## Which of the crystals of space group Pmm2 has the wanted minimum direct gap

We seek, among 11 crystals of space group Pmm2, a crystal whose minimum direct gap is 3.15 eV, to within 0.09 eV. Candidates are calculated one after another with PBE in VASP.

The table below lists the mean nearest-neighbour distance of each candidate, as known from earlier calculations.

```
candidate   mean nearest-neighbour distance (Å)
Ga3InAs3P                                2.4622
Sr2ZrPbO6                                2.1873
MgZn3O4                                  1.9939
Sr2ZrSnO6                                2.2159
Ba3HfTi2O9                               2.1342
MgCd2HgSe4                               2.6448
BaSrTi2O6                                2.0787
Al6AsP5                                  2.3906
Zn3CdSe4                                 2.5089
BaSn2PbO6                                2.2068
KScTi2O6                                 1.9629
```

Among crystals of space group Pmm2, a larger mean nearest-neighbour distance has in earlier results mostly gone together with a smaller minimum direct gap. The search draws on this tendency.

1. The search starts with Ba3HfTi2O9. The result is 2.55 eV.
2. The result falls short of the target. We therefore turn to MgZn3O4, whose mean nearest-neighbour distance of 1.9939 Å is smaller. Its value is 1.17 eV.
3. Against the rule of thumb, MgZn3O4 lies further from the target than before. The mean nearest-neighbour distance is therefore not the only influence. The search goes on. The next candidate, KScTi2O6, has a smaller mean nearest-neighbour distance of 1.9629 Å, since the last result was too low. It gives 3.13 eV.

This value is close enough to the target of 3.15 eV. The search among the crystals ends here.